The strain along [001] under uniaxial stress required for Ba2TaBiO6 (Fm-3m) to have a density of 7.761 g/cm³, within a tolerance of 0.007 g/cm³, is found through a series of PBE calculations in VASP 6.6.1. Runs can be carried out at -1.5, -0.75, 0, +0.75 and +1.5 %, and at no other setting.

The opening run is made at 0 % and gives 7.739 g/cm³. It is known that stretching a crystal usually lowers its density. As the result so far is too low, the search moves to -0.75 %, where the value is 7.774 g/cm³. The search ends without a setting that satisfies the tolerance. The results for -0.75 % and 0 %, adjacent among the available settings, bracket the target of 7.761 g/cm³ without falling within the tolerance of it. The closest result is 7.774 g/cm³, obtained with -0.75 %. A straight line between the two results meets the target near -0.47 %.